Screening crystals of three elements for a wanted elastic constant C11

Goal: among 11 crystals of three elements, find one with an elastic constant C11 of 95.43 GPa (tolerance 9.00 GPa). Each candidate is calculated separately in tblite at the GFN1-xTB level. Known volume per atom values for the candidates, from earlier calculations:

| candidate | volume per atom (Å³) |
|---|---|
| Ge4Sn5C (R3m) | 24.87 |
| ScGa5N6 (R3) | 12.27 |
| Al4Ga3As7 (R3m) | 22.64 |
| HfSi4C5 (R3m) | 12.28 |
| NbSi5C6 (P3m1) | 11.71 |
| SiGe6Sn3 (R3m) | 26.44 |
| Ge4SnC3 (P3m1) | 15.99 |
| Ga5In3P8 (P3m1) | 23.62 |
| In5P4N (R3m) | 24.81 |
| Si4GeSn (P3m1) | 23.86 |
| AlIn4P5 (I-4m2) | 25.38 |

For crystals of three elements, earlier results link a larger volume per atom with a lower elastic constant C11 in most cases. Candidates are picked with this in mind.

Run 1 is Ga5In3P8. Result: 116.54 GPa.

The result is above target. Next comes Ge4Sn5C, whose volume per atom is larger at 24.87 Å³, and it gives 79.82 GPa.

Drawing a straight line through the two latest points gives a volume per atom of roughly 24.34 Å³. In5P4N, with 24.81 Å³, is nearest and yields 103.53 GPa.

This crystal fits the target, and the search ends after three runs.